For Ta3SnS6 (P6_3/mcm), the density should be 7.06 g/cm³, within 0.01 g/cm³. Which biaxial strain in the (11-20) plane gives this? PBEsol calculations in VASP 6.6.1 are used to find out. We can run the calculation at -2.4, -1.6, -0.8 and 0 % only.

The calculation at -0.8 % comes first. It gives 6.97 g/cm³. So far the value is too low. Since stretching a crystal usually lowers its density, we move to -1.6 %. The result is 7.06 g/cm³. This is within the tolerance of the target value. We stop here after two runs.